### Mean nearest-neighbour distance of LiBiTeSe (Pmn2_1) as a function of strain along [001] under uniaxial stress

At which strain along [001] under uniaxial stress does the mean nearest-neighbour distance of LiBiTeSe (Pmn2_1) reach 2.705 Å, within 0.001 Å? This is determined by calculations with PBEsol in VASP. No settings other than 0, +1, +2 and +3 % were considered in the calculations.

A first run is made at 0 %. It gives 2.710 Å.

A value that was too high was obtained in the first run, which used one of the two extreme settings. The remaining candidates all lay on one side, and +1 % was taken next. The result was 2.705 Å.

This value lies within the tolerance, so the search was concluded after two runs.